Which of 14 crystals of space group C2 has a band gap of 0.854 eV, within 0.200 eV? We calculate the band gap for one candidate at a time with PBEsol in GPAW 26.7.0.

Each candidate's mean nearest-neighbour distance has been calculated before, and the values are gathered here.

| candidate | mean nearest-neighbour distance (Å) |
|---|---|
| Al3GaOs2 | 2.5792 |
| AuAsP2O7 | 1.6504 |
| Ga2Ag2SeS3 | 2.3701 |
| Al2In4Sb3As3 | 2.5789 |
| Te8O | 2.6032 |
| Ge4SnC | 2.1447 |
| Mg3ZnSi4O12 | 1.7114 |
| ZrSi3O8 | 1.6565 |
| LaYTa2O8 | 1.9780 |
| TiSi3O8 | 1.6462 |
| ZrSi2O6 | 1.6681 |
| Si8Ge7C | 2.2444 |
| KCrAs2O7 | 1.8190 |
| Cd2Ge2Bi2AsP | 2.5254 |

Among crystals of space group C2, earlier results indicate that the mean nearest-neighbour distance and the band gap tend to move in opposite directions. This is used to guide the choice.

We begin with Al3GaOs2, whose band gap comes out as 0.457 eV. With the result below the target, we try Cd2Ge2Bi2AsP, whose mean nearest-neighbour distance of 2.5254 Å is smaller. Its result is 0.000 eV. Against the rule of thumb, the result for Cd2Ge2Bi2AsP moved away from the target, so the mean nearest-neighbour distance is clearly not all that counts. The search continues. Since the result is below the target, the next candidate should have a smaller mean nearest-neighbour distance. We pick Ga2Ag2SeS3 (2.3701 Å), which gives 0.773 eV. That makes it the crystal the search was after, and it ends after three runs.